For SiGeSe2S2 (C2), the strain along [001] under uniaxial stress is sought at which the electronic permittivity comes to 7.10 within 0.01. The runs use LDA in VASP 6.6.1. Calculations are available only at the following settings: -0.5, 0, +0.5 and +1 %.

A first run is made at +0.5 %. It gives 7.14.

A second run is needed to find the direction, since the value is too high. At 0 % it gives 7.19.

By a linear estimate, the target lies at about +0.90 %. The next run uses the nearest available setting, +1 %, and gives 7.10.

The result meets the target of 7.10 within the tolerance, so no further run is needed. The search took three runs.